The goal here is to find the share of Si replaced by Ge at which Si (diamond) has a maximum zone-centre vibration frequency of 509 cm⁻¹, within 4 cm⁻¹. We answer this with LDA, using SIESTA. Keep in mind that the settings are fixed in advance. Only 0, 12.5, 50, 87.5 and 100 % can be used.

The first run, at 50 %, gives 417 cm⁻¹.

This is too low, and a single run does not show which way to go. So a second run is made at 12.5 %. It gives 509 cm⁻¹.

This meets the tolerance, and the search finishes.